Using PBEsol in GPAW, we search for the share of Sb replaced by P that gives AlSb (zinc blende) a mean nearest-neighbour distance of 2.66 Å, within a tolerance of 0.01 Å. Calculations can be done at 0, 25, 50, 75 and 100 % and at no other settings.

A first run at 100 % comes out at 2.37 Å. We started at the edge of the range and landed too low. From here the search can only go one way, so we try 75 %. This gives 2.42 Å. That step went the right way but not far enough, so we go further, to 50 %. It gives 2.47 Å. The direction was right, but we are not there yet. At 25 %, further on, we get 2.52 Å. Still short of the target, so we push on to 0 %, which gives 2.66 Å. That meets the target, so we stop after five runs.